## CsRbPb2I6 (P4/mmm): finding the pressure that gives the wanted band gap

Here the goal is a band gap of 0.814 eV for CsRbPb2I6 (P4/mmm), within 0.040 eV, and the setting to vary is pressure. All runs use PBE in GPAW 26.7.0. All calculations start from structures already relaxed with PBEsol. Settings other than 0, 1.5, 3, 4.5 and 6 GPa could not be run, so only those values are covered.

I began at 0 GPa and got 1.277 eV. With the first run at the end of the range already too high, the search could only move one way. Running 3 GPa gave 0.806 eV. That matches 0.814 eV within tolerance, so the search is done. Between the runs, an interpolation puts exactly 0.814 eV at roughly 2.95 GPa.